**The biaxial strain in the (10-10) plane at which HfRhGe (P-62m) reaches a chosen in-plane stress**

The task is to find the biaxial strain in the (10-10) plane at which HfRhGe (P-62m) has an in-plane stress of -4.3 GPa, to within 0.9 GPa. The in-plane stress is calculated with PBEsol in VASP 6.6.1. The available settings are -3, -1.5, +1.5 and +3 %, and no other values can be run.

The search begins with a run at +3 %, which gives 8.2 GPa. The value so far is too high. Since more stretching needs more tensile stress, the next setting to try is +1.5 %, which gives 4.3 GPa.

From a straight line through the two latest points, the target should be near -1.8 %. At -1.5 %, the nearest possible setting, we get -4.7 GPa. That result is close enough to -4.3 GPa, and the search stops after three runs.